# Search for a target effective electron mass among crystals of four elements

Which of 10 crystals of four elements has an effective electron mass of 0.120 mₑ, to within 0.010 mₑ? The effective electron mass is obtained candidate by candidate from LDA calculations in GPAW 26.7.0. A relaxation with HSE06 preceded these calculations and supplied the crystal structures.

The table below lists the band gap of each candidate, taken from earlier calculations.

| candidate | structure | band gap (eV) |
|---|---|---|
| AlGa2As2P | Imm2 | 1.150 |
| Zn4SiGeO8 | I-4 | 2.280 |
| Nb2Co2SiGe | P-4m2 | 0.908 |
| SrAu2SiS4 | I222 | 1.210 |
| CaAu2SiS4 | I222 | 1.514 |
| Al3GaIn6P10 | C2 | 1.023 |
| ZnAlSbTe | R3m | 0.983 |
| BeAg2SnS4 | I-4 | 0.853 |
| AlGa3In6P10 | C2 | 0.804 |
| Li8TiSnO8 | Amm2 | 3.469 |

In earlier work on crystals of four elements, crystals with a larger band gap were mostly found to have a larger effective electron mass. The search uses this tendency to select candidates. CaAu2SiS4 is taken first and gives 0.399 mₑ. A result above the target calls for a crystal with a smaller band gap. The next candidate, AlGa3In6P10 (0.804 eV), gives 0.070 mₑ. Joining the two latest results by a straight line gives a band gap of roughly 0.912 eV for the target. Among those left, Nb2Co2SiGe (0.908 eV) is nearest, and its result is 0.225 mₑ. The value lies above the target. The search therefore moves to BeAg2SnS4, with a smaller band gap of 0.853 eV, and obtains 0.149 mₑ. The search ended without a match. The results so far and the rule that guided the search place the wanted crystal at a band gap between 0.804 eV and 0.853 eV, but none of the untried candidates lies in that range. The closest result was that of BeAg2SnS4, at 0.149 mₑ.